## Finding the biaxial strain in the (0001) plane for a target density in ZnCd2SeS2 (P3m1)

For ZnCd2SeS2 (P3m1), the biaxial strain in the (0001) plane is varied until the density reaches 4.960 g/cm³, within 0.007 g/cm³. Each value comes from PBEsol in VASP 6.6.1. Settings available for runs: 0, +0.75, +1.5 and +2.25 %. Intermediate values are not covered.

The first run, at +1.5 %, gives 4.915 g/cm³. So far the result is too low. It is known that stretching a crystal usually lowers its density, so +0.75 % is the next setting to try. It gives 4.960 g/cm³. With this result inside the tolerance, the search is complete.